### SiGe3O8 (C2): locating a target volume per atom as a function of strain along [010] under uniaxial stress

A target volume per atom of 14.784 Å³ for SiGe3O8 (C2), within 0.020 Å³, is approached by varying the strain along [010] under uniaxial stress, with each run computed using PET-OMAD-S in UPET. No settings other than -2, -1, 0, +1 and +2 % were available for the calculations.

At -1 %, a value of 14.590 Å³ is obtained. The current value was too low. Given that stretching a crystal usually gives it more volume, a run at +1 % was carried out, and 14.787 Å³ was found. The result falls within the tolerance, and the search was terminated at this point.